Locating the thickness of a film with (10-11) faces at which HfB2 (P6/mmm) reaches a set density of states near the Fermi level

The aim is to find the thickness of a film with (10-11) faces at which HfB2 (P6/mmm) has a density of states near the Fermi level of 0.133 states/eV per atom, to within 0.005 states/eV per atom. Calculations use HSE03 in the unnamed plane-wave code. Structures used here come from earlier relaxations with r2SCAN. Only the settings 6.4, 10.6, 14.9 and 19.2 Å can be computed, and the search is restricted to them.

We start at 14.9 Å and obtain 0.154 states/eV per atom. The first value is too high, and one point gives no direction. The run at 6.4 Å returns 0.238 states/eV per atom. Wrong direction: the next run goes to 19.2 Å, on the opposite side, and yields 0.135 states/eV per atom. With this, the target is met and the search is complete.